Identifying a crystal with the target density among crystals of space group C2/m that contain sulfur

We search 13 crystals of space group C2/m that contain sulfur for a density of 4.89 g/cm³, within 0.10 g/cm³, with one r2SCAN calculation in VASP 6.6.1 per candidate. The mean atomic mass of each candidate is already known:

```json
[
  {"candidate": "Mg6Si2SO", "mean atomic mass (u)": 25.01},
  {"candidate": "K2Ag4S3", "mean atomic mass (u)": 67.32},
  {"candidate": "Li2ScAsS4", "mean atomic mass (u)": 32.75},
  {"candidate": "Li2YScS4", "mean atomic mass (u)": 34.50},
  {"candidate": "V3MoS8", "mean atomic mass (u)": 42.10},
  {"candidate": "Mg3Zn2Hg3S8", "mean atomic mass (u)": 66.37},
  {"candidate": "Ge8Se5S3", "mean atomic mass (u)": 67.00},
  {"candidate": "KTl2Bi3S6", "mean atomic mass (u)": 105.60},
  {"candidate": "ZrHfSn2S8", "mean atomic mass (u)": 63.63},
  {"candidate": "LiZr2S4", "mean atomic mass (u)": 45.38},
  {"candidate": "LaLuS3", "mean atomic mass (u)": 82.01},
  {"candidate": "Mg2ZnCdS4", "mean atomic mass (u)": 44.33},
  {"candidate": "HfSi3S8", "mean atomic mass (u)": 43.27}
]
```

The choice uses the trend found earlier for crystals of space group C2/m that contain sulfur: a higher mean atomic mass mostly comes with a higher density. HfSi3S8 comes first and gives 3.94 g/cm³. Being too low, the result calls for a higher mean atomic mass. ZrHfSn2S8, with 63.63 u, gives 4.46 g/cm³. From the last two results, a straight line suggests a mean atomic mass of about 80.47 u. LaLuS3, with 82.01 u, is nearest among the rest and gives 5.51 g/cm³. A linear estimate from the last two results places the target at a mean atomic mass of about 71.16 u. The closest remaining candidate is K2Ag4S3, at 67.32 u, which gives 4.88 g/cm³. This is the crystal sought, and the search ends.